**Search among crystals that contain oxygen for a target effective electron mass**

This report covers a search among 12 crystals that contain oxygen for an effective electron mass of 0.430 mₑ within 0.020 mₑ. Each candidate is calculated separately with r2SCAN+SOC in the unnamed code. Starting point: minimum direct gap per candidate, from earlier calculations.

| candidate | structure | minimum direct gap (eV) |
|---|---|---|
| BaSrHfSnO6 | Pmmm | 4.360 |
| LaHO | Fddd | 2.773 |
| Na3VO4 | I-42m | 4.503 |
| KHf2BiO6 | Fm-3m | 0.828 |
| WO3 | Pbcn | 1.843 |
| TiSnPb2O6 | Fm-3m | 2.809 |
| ZrHf3O8 | I-42m | 5.069 |
| Zr3HfO8 | P4/mmm | 3.918 |
| TiO2 | P4_2/nmc | 2.968 |
| VCu3O4 | I-42m | 0.542 |
| K2InBO4 | F-43m | 2.689 |
| KZr2BiO6 | Fm-3m | 0.728 |

The choice of candidates follows a trend seen earlier for crystals that contain oxygen. Where the minimum direct gap is larger, the effective electron mass is mostly larger as well. Run 1: KHf2BiO6, 0.346 mₑ. Below target. The next candidate, WO3, has a larger minimum direct gap of 1.843 eV and returns 0.419 mₑ. The search ends here with this crystal. Total: two runs.